The aim is to find, among 12 crystals that contain germanium, a crystal whose Debye temperature is 265 K to within 10 K. The Debye temperature was computed with PET-OMAD-S in UPET 0.3.1, one candidate at a time.

The following table lists the mean nearest-neighbour distance of each candidate, taken from earlier calculations.

```
candidate       structure  mean nearest-neighbour distance (Å)
CaGeBH               P3m1                                1.723
TiPtGe       half-Heusler                                2.562
Ge2SnS3                Cm                                2.542
ZnGeP2              I-42d                                2.336
Pd8Ge4SnPb3            Cm                                2.580
Ge11C                  Cm                                2.294
Si3Ge2SnN8             Pm                                1.788
HfSi2Ge3               Cm                                2.435
Si5GeSn2               P1                                2.413
W2MoSi4Ge2           Fmm2                                2.601
MgGeTeSe           P4/mmm                                2.840
Si7Ge                P3m1                                2.357
```

Earlier results for crystals that contain germanium show that those with a larger mean nearest-neighbour distance mostly have a lower Debye temperature. We use this to guide the choice of candidates.

1. The search begins with Ge11C. Its Debye temperature is 337 K.
2. Since the result is too high, we moved to a larger mean nearest-neighbour distance and calculated HfSi2Ge3 (2.435 Å), obtaining 258 K.

With this result, the crystal is identified after two runs.